Which of these 12 crystals that contain lead has a minimum direct gap of 3.5 eV, give or take 0.1 eV? We work through them one by one with HSEsol runs in VASP. The crystal structures were relaxed beforehand with PBEsol. Here is the mean atomic mass for every candidate, known before the search:

```
candidate	structure	mean atomic mass (u)
CdPb3S4	R-3m	107.8
PbSe	zinc blende	143.1
BaZr2PbO6	Amm2	62.3
SrTi2PbO6	Fm-3m	48.7
Pb5Te3S2	I4/mmm	148.3
PbTiO3	R3m	60.6
MgZn2Pb3Te6	P3m1	128.5
ScPb2BiO6	Fm-3m	76.4
HfTiPb2O6	P4mm	73.7
Ba3Nb2PbO9	P6_3/mmc	63.3
CaTi2PbO6	Cmcm	43.9
HgPbTeSe	R3m	153.6
```

Earlier results for crystals that contain lead show that those with a higher mean atomic mass mostly have a smaller minimum direct gap, which helps pick the next candidate. Starting with BaZr2PbO6: 4.6 eV. The last result is above the target, so the search moves to a higher mean atomic mass. ScPb2BiO6, with 76.4 u, gives 3.5 eV. That settles it: this is the crystal we were looking for.